Among 12 crystals of the NiAs type, I searched for one whose shear modulus is 139 GPa to within 5 GPa. Each candidate was calculated separately with PET-OMat-S in UPET. For each candidate, the mean nearest-neighbour distance from earlier calculations is as follows.

| candidate | mean nearest-neighbour distance (Å) |
|---|---|
| TaAs | 2.64 |
| TaC | 2.28 |
| GaSb | 2.91 |
| InN | 2.38 |
| HfSe | 2.74 |
| YSb | 3.14 |
| NiTe | 2.66 |
| CoPt | 2.65 |
| InSb | 3.10 |
| ZrN | 2.30 |
| AlAg | 2.82 |
| CdSe | 2.89 |

Earlier results for crystals of the NiAs type link the two properties: a larger mean nearest-neighbour distance mostly means a lower shear modulus. I pick the candidate accordingly.

1. My first calculation was for CdSe. It gave 9 GPa.
2. Since the value falls short of the target, I took TaC, whose mean nearest-neighbour distance is smaller at 2.28 Å. The result was 142 GPa.

That matches the target of 139 GPa within the tolerance, so this is the crystal I was after.